The target is a phonon-limited electron mobility at 300 K across the stress of 247.15 cm²/(V s) for GaP (zinc blende), within 10.00 cm²/(V s). The setting to vary is strain along [110] under uniaxial stress. Each run uses r2SCAN in VASP 6.6.1. Mobilities combine HSE06 bands (VASP) with GGA electron–phonon couplings (Quantum ESPRESSO). The settings at which a calculation may be performed are restricted to -2, -1, 0, +1 and +2 %.

Start at 0 %. The result is 290.55 cm²/(V s). The value is too high. With one run, the direction is open. A second run at -2 % yields 396.34 cm²/(V s). The last two runs give a straight line. That line hits the target at roughly +0.8 %. So the next run is at +1 %. It yields 240.36 cm²/(V s). The target is 247.15 cm²/(V s), and this is within the tolerance. We stop here.

Here are all the runs described above. They are listed in the order they were made.

```
strain (%)	phonon-limited electron mobility at 300 K across the stress (cm²/(V s))
0	290.55
-2	396.34
1	240.36
```